The task is to find the biaxial strain in the (0001) plane that brings the volume per atom of Zn3Cd2SeS4 (R3m) to 21.077 Å³, within 0.070 Å³. Each run is a calculation with PBEsol in VASP. Runs are possible only at the settings -3.6, -2.4, -1.2 and 0 %.

We begin at 0 %. The result is 21.953 Å³. The value so far is too high. We know that stretching a crystal usually gives it more volume. This tells us which side to search. The next setting is -1.2 %, and it gives 21.609 Å³. From the last two points, a straight line predicts the target at roughly -3.1 %. We choose -3.6 %, which is closest. The result is 20.921 Å³. The target is enclosed by the runs at -3.6 % and -1.2 %. A run at -2.4 %, inside this range, gives 21.265 Å³. We cannot hit 21.077 Å³ with any available setting. The two neighbours -3.6 % and -2.4 % bracket it, but both fall outside the tolerance. The closer one is -3.6 %, which gives 20.921 Å³. By linear interpolation, the target corresponds to about -3.1 %.